**Which of the crystals that contain iron has the wanted formation energy**

The question is which of 12 crystals that contain iron has a formation energy of -0.50 eV/atom, within 0.03 eV/atom. I calculate the formation energy with PBEsol in GPAW, one candidate at a time. The mean atomic mass is known for all candidates, as listed below.

```
candidate   structure  mean atomic mass (u)
Fe2SeS         Pmc2_1                    56
Ga2Fe3Mo3        R-3m                    74
InFe2AgTe4      I-42m                   106
Fe2Co3Ni3        P4mm                    58
FeCu5Se6         P3m1                    71
BaFe2P2Br2       C2/m                    67
FeCo2Si6        P-3m1                    38
FeCoPt           C2/m                   103
FeNiHgPb         P4mm                   131
Fe2NiPt          P4mm                    91
Fe6PtGe        P4/mmm                    75
CrFeCoCu        F-43m                    58
```

Earlier results for crystals that contain iron show that those with a higher mean atomic mass mostly have a higher formation energy, and I use that to guide the choice.

FeCu5Se6 goes first, at -0.08 eV/atom.

The value is too high. Next is FeCo2Si6, with a lower mean atomic mass of 38 u, and it gives -0.49 eV/atom.

That is within the tolerance, so this is the crystal the search was for.